### Which of the crystals that contain palladium has the required net spin moment per atom

We look among 12 crystals that contain palladium for one with a net spin moment per atom of 0.535 μB, to within 0.040 μB. Each candidate is calculated separately with RPBE in VASP. Before these calculations, all structures had been relaxed with PBE. The densities of states near the Fermi level of the candidates, known from earlier calculations, are as follows:

| candidate | DOS within 0.2 eV of the Fermi level (states/eV per atom) |
|---|---|
| Ni4PdPt (R-3m) | 1.7 |
| MnZnPd2 (Pmmm) | 0.3 |
| NiPd (WC type) | 2.0 |
| CoPd (CsCl type) | 1.6 |
| FePdAs (P-62m) | 1.0 |
| MnFeCo3Pd3 (P4mm) | 0.9 |
| CoPd (R-3m) | 1.2 |
| MnPdAs (P-62m) | 0.4 |
| Mn4PdPt (R-3m) | 0.8 |
| Co4PdPt (R-3m) | 1.1 |
| CoPd (P3m1) | 1.0 |
| Co2PdPt (Pmmm) | 1.2 |

We rely on a trend seen earlier for crystals that contain palladium: where the density of states near the Fermi level is higher, the net spin moment per atom is mostly smaller. This helps decide which candidate comes next.

Starting with CoPd (R-3m), we obtain 1.079 μB. That is above the target, so the next candidate should have a higher density of states near the Fermi level: CoPd (CsCl type), whose density of states near the Fermi level is 1.6 states/eV per atom. It gives 1.129 μB. CoPd (CsCl type) did not follow the rule of thumb and moved the result away from the target. We continue, keeping in mind that density of states near the Fermi level is not the whole story. Since the value is too high, the next choice is NiPd, whose density of states near the Fermi level of 2.0 states/eV per atom is higher. It yields 0.562 μB. That meets the requirement, and this crystal is the one the search was after. The search took three runs.